**Which of the crystals of three elements has the wanted mean nearest-neighbour distance**

Here we search 9 crystals of three elements for a mean nearest-neighbour distance of 2.349 Å, allowing 0.020 Å. The calculations use PBEsol+D3(BJ) in GPAW 26.7.0 and treat one candidate at a time.

For every candidate the mean atomic mass is known in advance, as listed below.

```
candidate,mean atomic mass (u)
GaAlSb2 (P3m1),85.1
NaInCl4 (R-3m),46.6
Al2GaP3 (P3m1),36.1
GaIn3N4 (P3m1),58.8
AlBAs2 (R3m),46.9
CdSnSe2 (P4/mmm),97.3
Al2SbP (P-4m2),51.7
GaAgSe2 (I-42d),83.9
Ga2InP3 (P3m1),57.9
```

In earlier results for crystals of three elements, crystals whose mean atomic mass is higher mostly have a mean nearest-neighbour distance that is larger. This gives us a reasonable order in which to try the candidates.

For CdSnSe2, the first crystal we calculate, the mean nearest-neighbour distance is 2.851 Å.

That lies above the target, so we look for a lower mean atomic mass. The choice is Al2SbP, whose mean atomic mass is 51.7 u, and the result is 2.449 Å.

The last two results give a linear estimate. The target should lie at a mean atomic mass of about 40.4 u. Among those left, Al2GaP3 is closest at 36.1 u. It yields 2.351 Å.

The value for Al2GaP3, 2.351 Å, lies within the tolerance, and we stop after three runs.